At what pressure does the band gap of CaZrF6 (Fm-3m) reach 6.92 eV, within 0.02 eV? Calculations with PBEsol in the unnamed code answer this. Only a limited set of settings is available. It consists of -2, -1, 0, 0.3, 0.7, 1.5, 3, 5, 7.5 and 10 GPa.

First try: 0 GPa. This gives 7.01 eV.
Above target. To learn which way to move, a second run is made at 0.7 GPa. It gives 7.04 eV.
By a straight line through the last two points, the target lies at about −2.10 GPa. The run at −2 GPa, the nearest setting, gives 6.92 eV.
That is close enough to 6.92 eV. The search stops after three runs.